At which pressure does the band gap of CdS (wurtzite) come to 1.075 eV, within 0.007 eV? We answer this with rev-vdW-DF2 calculations in CP2K. Calculations can be run at 0, 1, 2, 3 and 4 GPa and at no other settings.

The first run, at 2 GPa, gives 1.008 eV.

The value is too low, but a single run cannot tell which way to move. At 4 GPa we get 1.077 eV.

The target, 1.075 eV, is met within tolerance. Search complete.